Calculations with PBEsol in the unnamed code are used to search 9 crystals of space group C222 for one with a maximum atomic spin moment of 0.252 μB, within 0.060 μB. Only one candidate is calculated at a time. The following values of the volume per atom are available from earlier calculations.

```
candidate	volume per atom (Å³)
Hf2TiVO8	12.4
HfTiNb2O8	12.9
HfTiTa2O8	12.9
HfTiV2O8	11.6
V2Zn5In	15.1
Fe2TeSe	21.5
V2Zn3Al3	14.1
TiNbGe2O8	11.5
Mg12Co5Ni	16.6
```

Earlier results for crystals of space group C222 show a tendency for a larger volume per atom to go with a larger maximum atomic spin moment, and this tendency guides the search. The first candidate chosen is V2Zn5In. Its maximum atomic spin moment is calculated as 1.976 μB. A value above the target calls for a crystal with a smaller volume per atom. The choice falls on TiNbGe2O8 (11.5 Å³), which yields 0.236 μB. The search is concluded here, as this crystal gives the required value.